The target was an effective hole mass of 0.604 mₑ, within 0.030 mₑ, among 10 crystals that contain magnesium. Each candidate was calculated separately with PBEsol in VASP 6.6.1.

The following table gives the minimum direct gap of the candidates, as found in earlier calculations.

```
candidate             minimum direct gap (eV)
Mg2Pb3SeS4 (Imm2)                       1.005
MgCdSnS3 (P3m1)                         1.091
MgSiAsP (I2_12_12_1)                    1.084
MgHfB2O6 (R-3)                          5.073
MgCd2S3 (Pmn2_1)                        1.485
Mg3Ag2Te4 (P-43m)                       0.818
KMg4As2P (P4/mmm)                       1.194
CaYbMg4Bi4 (C2/m)                       0.490
MgZrTlIr (F-43m)                        1.066
MgHF (half-Heusler)                     4.122
```

In earlier results for crystals that contain magnesium, those with a larger minimum direct gap had mostly shown a larger effective hole mass. The candidates were selected on this basis.

First, MgSiAsP was calculated, giving 0.275 mₑ.

A result that low called for a larger minimum direct gap. The next candidate, MgCd2S3, with a minimum direct gap of 1.485 eV, gave 0.608 mₑ.

This crystal met the tolerance, and the search stopped after two runs.